The goal is the biaxial strain in the (001) plane at which Al4As2PN (Cm) has a strain normal to the plane of 3.31 %, to within 0.30 %. Each run uses MACE-MPA-0 in MACE 0.3.16. Calculations can be done for -3, -1.5, +1.5 and +3 % and for no other setting.

A first calculation at +3 % gives −3.17 %.

The value so far is too low. Since a crystal that is stretched in a plane usually gets thinner across it, the next setting is −1.5 %. It gives 1.62 %.

The linear estimate from the last two runs is about −3.1 %. We take −3 %, the nearest available, and obtain 3.19 %.

Close enough to the target of 3.31 %. The search ends after three runs.